# Which of the films that contain oxygen came closest to the wanted electron affinity

In this example we had 10 films that contain oxygen and wanted to find one with an electron affinity of 2.093 eV, within 0.100 eV. We calculated the electron affinity with PBE+rVV10L in VASP 6.6.1, one candidate at a time. As a first step, done beforehand, the crystal structures had been relaxed with PBEsol. The following table shows the band gap for each candidate, taken from earlier calculations.

```
candidate         crystal structure    film  band gap (eV)
ScGa2InO6(10-10)              P-3m1   8.6 Å           1.86
MgZr2O5(001)                   Cmcm  10.4 Å           3.69
Ca2SnO4(010)                   Pbam   9.7 Å           2.69
SiO2(001)                  P4_32_12   8.8 Å           3.53
ZrGeO4(001)                  I4_1/a   5.3 Å           3.61
ZrHfO4(010)                      Pc   5.0 Å           3.43
Al2O3(001)                     C2/m  21.9 Å           2.86
GeO2(001)                    rutile   8.7 Å           0.63
ZnO(10-10)                 wurtzite   8.4 Å           0.99
Cu2O(111)                     Pn-3m   9.8 Å           0.54
```

We used a trend seen in earlier results for films that contain oxygen: those with a larger band gap mostly had a smaller electron affinity. This guided which candidate we picked.

The search started with MgZr2O5(001). The calculation gave 1.679 eV. Since the value was too low, the next candidate needed a smaller band gap. We took SiO2(001) (3.53 eV), which gave 4.560 eV. The result was above the target. We therefore picked ZrGeO4(001), with a larger band gap of 3.61 eV, and got 3.798 eV. The results and the rule behind the search told us that the wanted crystal should have a band gap between 3.61 eV and 3.69 eV. Since no candidate we had not yet tried lay in that range, we stopped there. Of the crystals we computed, MgZr2O5(001) came closest, with a value of 1.679 eV.